For 16 crystals of space group I-4, PET-OMAD-S calculations in UPET determine the volume per atom one crystal at a time until one matches 16.626 Å³ within 0.800 Å³. Each candidate comes with a known mean atomic mass, listed below.

| candidate | mean atomic mass (u) |
|---|---|
| Au2SnPbTe4 | 153.78 |
| ZnGa2S4 | 47.58 |
| AlAsO4 | 27.65 |
| AlGa4P5 | 46.07 |
| ZnCdGe2As4 | 77.84 |
| ZnCuAgSiSe4 | 72.60 |
| Zn2SiSnP4 | 50.18 |
| AlGaAg2S4 | 55.09 |
| BeSO4 | 17.51 |
| AgAuHgSiTe4 | 130.49 |
| ZrHfSiGeO8 | 41.54 |
| Zn2SiSnAs4 | 72.16 |
| SiGe5N8 | 35.95 |
| GaInCu2Se4 | 78.44 |
| BPSe4 | 59.61 |
| Zn2SiSnSb4 | 95.57 |

In earlier results, crystals of space group I-4 whose mean atomic mass is higher mostly show a volume per atom that is larger. The choice of candidates relies on this.

The search begins with ZnGa2S4, which gives 20.406 Å³. Too high, so we choose AlAsO4, whose mean atomic mass is lower at 27.65 u. Its result is 16.519 Å³. The result falls within the tolerance of the target, so this crystal is the one sought, found after two runs.